Screening crystals that contain nitrogen for a target density of states near the Fermi level

Among 9 crystals that contain nitrogen, the search looks for one whose density of states near the Fermi level comes to 0.322 states/eV per atom, give or take 0.010 states/eV per atom, calculating candidates one by one with PBE+SOC in FLEUR. The structures themselves were not optimized in this step but had already been relaxed with PBEsol. The mean atomic mass of all candidates is already available and is shown below.

```
candidate        mean atomic mass (u)
ScN (rock salt)                  29.5
ZrHfCN (P4/mmm)                  73.9
NbN (WC type)                    53.5
TaN (rock salt)                  97.5
HfN (rock salt)                  96.2
HfTaCN (P4/mmm)                  96.4
HfNbCN (P4/mmm)                  74.4
HfTiCN (P4/mmm)                  63.1
ZrN (rock salt)                  52.6
```

The choice is guided by a trend seen in earlier results for crystals that contain nitrogen: those with a higher mean atomic mass mostly have a higher density of states near the Fermi level as well.

To start with, NbN is calculated and gives 0.116 states/eV per atom.

Being too low, the result points towards a higher mean atomic mass, so HfN is tried next. Its mean atomic mass is 96.2 u, and it yields 0.301 states/eV per atom.

The value lies below the target. A higher mean atomic mass is needed, and TaN, with 97.5 u, gives 0.407 states/eV per atom.

The value lies above the target. A lower mean atomic mass is needed, and HfTaCN, with 96.4 u, gives 0.316 states/eV per atom.

That falls inside the tolerance, so this is the crystal the search set out to find.